There are 10 crystals that contain zinc to choose from. We want one with a band gap of 1.4 eV, give or take 0.1 eV. We calculate one candidate at a time with LDA in Quantum ESPRESSO. The table below lists the formation energy of each candidate. These values come from earlier calculations.

| candidate | formation energy (eV/atom) |
|---|---|
| ZnCd3O4 (Pm-3m) | -1.25 |
| Zn3CdSe3S (R3m) | -0.66 |
| ZnAg3 (C2/m) | -0.04 |
| ZnIn2O4 (spinel) | -1.83 |
| Sr2ZnMoO6 (Fm-3m) | -2.72 |
| NaLiZn3Te4 (P-43m) | -0.51 |
| BaSrZnMoO6 (R-3m) | -2.72 |
| Zn5TeS4 (I-4m2) | -0.75 |
| ZnCdO2 (P3m1) | -1.38 |
| Zn2PHO5 (P-1) | -2.04 |

Among crystals that contain zinc, a higher formation energy mostly goes with a smaller band gap. This is known from earlier results. It guided my choice.

1. Our first candidate is ZnCdO2, with a calculated band gap of 0.0 eV.
2. The result is below the target. The next candidate should have a lower formation energy. We choose Sr2ZnMoO6, at -2.72 eV/atom. It gives 2.0 eV.
3. A straight line through the last two results puts the target at a formation energy of about -2.32 eV/atom. Of the crystals left, Zn2PHO5 comes closest, at -2.04 eV/atom. It gives 3.5 eV.
4. Zn2PHO5 did not behave as expected. Its result is further from the target. This shows that formation energy is not the only factor. We keep searching. Since the result is too high, we look for a higher formation energy. ZnIn2O4 has -1.83 eV/atom. Its result is 1.4 eV.

It meets the target within the tolerance. The search needed four runs to find this crystal.